This section seeks the share of Si replaced by Sn that brings the mean nearest-neighbour distance of SiC (zinc blende) to 1.94 Å, within 0.01 Å. The calculations are done with PBEsol in GPAW. Only the settings 0, 25, 50, 75 and 100 % were available for the runs.

First, 100 % is tried, giving 2.18 Å. A value that is too high at an end of the range leaves just one direction to go. So the search moves to 75 %. This run gives 2.02 Å. Still short of the target after a step in the right direction, the search goes on to 25 %. The result is 1.94 Å. With this value inside the tolerance, the search is complete after three runs.